Finding the biaxial strain in its plane at which MgCdCl4 (single layer) reaches a set band gap

For MgCdCl4 (single layer), the biaxial strain in its plane is sought that brings the band gap to 4.11 eV, within 0.01 eV, using PBE calculations in GPAW. No setting other than 0, +0.8, +1.6 and +3.2 % can be run.

Starting at +0.8 %, the value is 4.14 eV. One run cannot show the direction for a value above the target. A run at 0 % is added and gives 4.17 eV.

By a linear estimate the target lies at about +1.60 %. The run at +1.6 %, the nearest setting, gives 4.11 eV. That result meets the target of 4.11 eV within the tolerance. The search stops after three runs.